**Density of In5As4P (I-4) as a function of biaxial strain in the (001) plane**

This search seeks the biaxial strain in the (001) plane at which the density of In5As4P (I-4) equals 5.45 g/cm³ within 0.01 g/cm³, computed with GFN1-xTB in tblite 0.8.0. Calculations are available only at -2, -1, 0, +1 and +2 %.

A first calculation at +1 % yields 5.38 g/cm³.
With the value too low, the next step follows from physics: stretching a crystal usually lowers its density. Hence -1 %, giving 5.45 g/cm³.
This satisfies the tolerance, and the search is complete after two runs.